At which strain along [0001] under uniaxial stress does the volume per atom of WMo3N4 (P-3m1) come to 9.946 Å³, within 0.005 Å³? This is determined with PET-MAD-S 1.6 in UPET. Calculations are available for -2.25, -1.5, -0.75 and 0 % only.

The search is started at 0 %, which gives 10.016 Å³.

The result is too high, and stretching a crystal usually gives it more volume. The next setting is therefore -0.75 %, for which 9.980 Å³ is obtained.

From the last two runs, a straight line suggests about -1.46 %. The closest setting available is -1.5 %, which yields 9.947 Å³.

This is within the tolerance, and the search is ended.